### Finding the strain along [110] under uniaxial stress that gives SrRuO3 (I4/mcm) a chosen net spin moment per atom

This search uses LDA in VASP to find the strain along [110] under uniaxial stress at which SrRuO3 (I4/mcm) reaches a net spin moment per atom of 0.20 μB within 0.01 μB. Runs were not possible at arbitrary settings. We could use -1.2, 0, +1.2 and +2.4 % and no others.

To start, we try +1.2 %, which gives 0.12 μB. The value is too low so far. Since one result says nothing about the direction, we try a second setting, +2.4 %, and obtain 0.10 μB.

That moved us away from the target. We therefore go to the other side, to 0 %, and get 0.17 μB. From a linear estimate based on the last two runs, about -1.0 % should reach the target. The closest setting available is -1.2 %, giving 0.20 μB. That is close enough to the target of 0.20 μB, and no further runs were needed. In total the search took four runs.